Searching crystals of space group Fmmm for a given density of states near the Fermi level

The aim is to find, among 9 crystals of space group Fmmm, one with a density of states near the Fermi level of 1.1 states/eV per atom, within 0.1 states/eV per atom. Candidates are calculated one by one with PW91 in FLEUR. Atomic positions and cells were first relaxed with PBE.

Known mean atomic mass of the candidates:

```
candidate  mean atomic mass (u)
FeCoB                     41.86
NbMo2                     94.94
FeNiB                     41.78
WMo2                     125.25
TaW2                     182.88
GeSn                      95.67
MnFeB                     40.53
FePtB                     87.25
Fe2Co                     56.87
```

Among crystals of space group Fmmm, a higher mean atomic mass has mostly gone with a lower density of states near the Fermi level in earlier results. The choice follows this trend.

1. First: FeCoB. Result: 0.8 states/eV per atom.
2. Too low. Next comes MnFeB, with a lower mean atomic mass of 40.53 u. Result: 1.0 states/eV per atom.

That matches 1.1 states/eV per atom within the tolerance. The search stops after two runs.